### Finding the biaxial strain in the (0001) plane that gives SiGe6Sn5 (P31m) a chosen volume per atom

The target is a volume per atom of 28.866 Å³ for SiGe6Sn5 (P31m), within 0.070 Å³, and the variable to adjust is the biaxial strain in the (0001) plane. Each run was a calculation with PBE in the unnamed plane-wave code. For this part of the report, the only settings that could be modelled were -1, 0, +1 and +2 %.

The search began with a run at −1 %, giving 27.993 Å³. It is known that stretching a crystal usually gives it more volume. As the result up to this point was too low, this pointed towards 0 %, which gave 28.428 Å³. A linear estimate from the last two runs puts the target at roughly +1.0 %, so the next run was at +1 %, the closest setting available. It gives 28.892 Å³. The result is within the tolerance of the target, so the search finished after three runs.